Search over biaxial strain in the (001) plane for Ba2ZrSnO6 (P4/mmm): the band gap should come to 2.31 eV within 0.02 eV. Calculations: LDA, SIESTA. The available settings are -2.4, -1.2, 0, +1.2 and +2.4 %, and no runs can be made at other values.

At +1.2 % the calculation gives 2.04 eV. Below target. To find the direction, a second run at 0 %: 2.16 eV.

The last two points put the target near -1.5 % on a straight line. Run at -1.2 %, the nearest available, gives 2.27 eV. Continuing in the same direction to -2.4 % gives 2.37 eV. The search ends without a match. -2.4 % and -1.2 % are neighbours among the available settings, and their results bracket 2.31 eV without either falling within the tolerance. Closest is -1.2 %, with 2.27 eV. Linear interpolation puts the target at about -1.7 %.